The aim was to identify, among 12 crystals that contain aluminium, a crystal whose effective electron mass equals 0.458 mₑ to within 0.010 mₑ. Calculations at the PBEsol level were run with VASP 6.6.1 for one candidate at a time. The candidates are listed below together with their minimum direct gap, taken from earlier calculations.

```
candidate    structure  minimum direct gap (eV)
Al2SiO5           Pnnm                    4.875
KAlGeO4           P31c                    3.800
TaNbAl2O8         Immm                    1.568
Al2CdTe2Se2         C2                    1.519
ScAlGa2O6          R-3                    3.796
Al2InP2N          Imm2                    0.844
Al4GaIn3O12         R3                    2.664
Al3B2As2P3         R3m                    0.490
Sc2Al2InN5      I4/mmm                    0.713
AlIn3N4           R-3m                    0.856
Mg3Al2S6            R3                    2.947
YScAl2N4        P4/mmm                    0.366
```

For crystals that contain aluminium, it was found earlier that the effective electron mass is mostly larger where the minimum direct gap is larger. This trend is used in selecting candidates.

The calculations began with AlIn3N4, whose effective electron mass came out as 0.120 mₑ. Since the last result was too low, a candidate with a larger minimum direct gap was taken. For KAlGeO4 (3.800 eV), 0.453 mₑ was obtained. The target of 0.458 mₑ is met by KAlGeO4, with 0.453 mₑ. The search required two runs.